Screening crystals that contain silver by longitudinal speed of sound

Among 11 crystals that contain silver, I looked for one with a longitudinal speed of sound of 5.4 km/s, within 0.1 km/s, calculating the longitudinal speed of sound with PBEsol in GPAW 26.7.0 for one candidate at a time.

For each candidate, the mean nearest-neighbour distance has been calculated previously and is given in the following table.

<table>
<tr><th>candidate</th><th>structure</th><th>mean nearest-neighbour distance (Å)</th></tr>
<tr><td>InAgSe2</td><td>P-4m2</td><td>2.601</td></tr>
<tr><td>Ag6AsPSe8</td><td>Pm</td><td>2.410</td></tr>
<tr><td>AlCu2Ag</td><td>P-3m1</td><td>2.590</td></tr>
<tr><td>Na3AgBr4</td><td>Pm-3m</td><td>2.918</td></tr>
<tr><td>Cs2InAgBr6</td><td>Fm-3m</td><td>2.934</td></tr>
<tr><td>GaAgTe2</td><td>P-4m2</td><td>2.675</td></tr>
<tr><td>Cs3AgO</td><td>P6_3/mmc</td><td>3.025</td></tr>
<tr><td>K2AgAs</td><td>Cmcm</td><td>2.952</td></tr>
<tr><td>AgAuI2</td><td>R3m</td><td>2.784</td></tr>
<tr><td>AlAgS2</td><td>P3m1</td><td>2.400</td></tr>
<tr><td>AlAgSe2</td><td>I-42d</td><td>2.456</td></tr>
</table>

To choose the next candidate, I relied on earlier results for crystals that contain silver: those with a larger mean nearest-neighbour distance mostly show a lower longitudinal speed of sound.

1. The first candidate was Na3AgBr4, for which the longitudinal speed of sound came out as 3.3 km/s.
2. To bring the value up, the next crystal needed a smaller mean nearest-neighbour distance. I took AlAgSe2, with 2.456 Å, and the result was 4.1 km/s.
3. This value is too low. A smaller mean nearest-neighbour distance was called for, so I chose AlAgS2, at 2.400 Å, which gave 5.4 km/s.

The search can stop here, as this crystal matches the target value, 5.4 km/s.